For Zn2TeSe (R3m), we seek the strain along [0001] under uniaxial stress at which the mean nearest-neighbour distance equals 2.5227 Å within 0.0010 Å, using Stillinger-Weber calculations in LAMMPS 22 Jul 2025. For reference, the available settings are 0, +1, +2 and +3 %, and no others.

Starting at 0 %, the calculation gives 2.5100 Å. So far the result is too low, and stretching a crystal usually moves its atoms apart. The search therefore continues with +2 %, and the value becomes 2.5226 Å. With this, the target of 2.5227 Å is reached within the tolerance, and no further runs are needed.